Goal: a density of 7.4 g/cm³, within 0.2 g/cm³, among 13 crystals that contain hydrogen. Candidates are calculated singly with CHGNet 0.3.0 in the chgnet package.

The following table gives the known mean atomic mass for every candidate.

| candidate | structure | mean atomic mass (u) |
|---|---|---|
| ZrH2 | fluorite | 31 |
| KNa3H4 | Pm-3m | 14 |
| FeHO2 | Pnma | 22 |
| LuH2 | fluorite | 59 |
| SrH2 | Pnma | 30 |
| CaH2 | Pnma | 14 |
| AlPbH2O2F3 | P-1 | 36 |
| Ba2Fe2H2Se2O | I4/mmm | 62 |
| Rb3NaH4 | Pmmm | 35 |
| TiFeH2 | Cmmm | 26 |
| MgH2 | rutile | 9 |
| TbH2 | fluorite | 54 |
| Ti4H5 | P-42m | 22 |

The choice of candidate rests on a trend from earlier results for crystals that contain hydrogen. Those with a higher mean atomic mass mostly show a higher density.

1. Starting with CaH2, the density comes out as 2.0 g/cm³.
2. This is too low, so the next candidate has a higher mean atomic mass: TbH2, at 54 u. It gives 7.5 g/cm³.

The match is within the tolerance, so the search over crystals is complete.